**Tuning the strain normal to the plane of NiPt3Si4 (Pm) by biaxial strain in the (001) plane**

Target: a strain normal to the plane of −2.3 % for NiPt3Si4 (Pm), to within 0.2 %. Variable: biaxial strain in the (001) plane. Calculations: PBE, VASP. Calculations are available only at -2.4, -1.2, +1.2 and +2.4 %.

An initial calculation at −2.4 % gives 2.6 %. It is known that a crystal that is stretched in a plane usually gets thinner across it. As the value so far is too high, the search continued with −1.2 %. The result was 1.3 %.

The straight line through the previous two results meets the target at roughly +2.1 %, so the next run is at +2.4 %, the closest setting available. It gives −2.3 %. This meets the target within the tolerance. No further runs were made.

Runs are tabulated below in the sequence in which they were performed.

\begin{tabular}{lr}
\hline
strain (\%) & normal strain (\%) \\
\hline
-2.4 & 2.6 \\
-1.2 & 1.3 \\
2.4 & -2.3 \\
\hline
\end{tabular}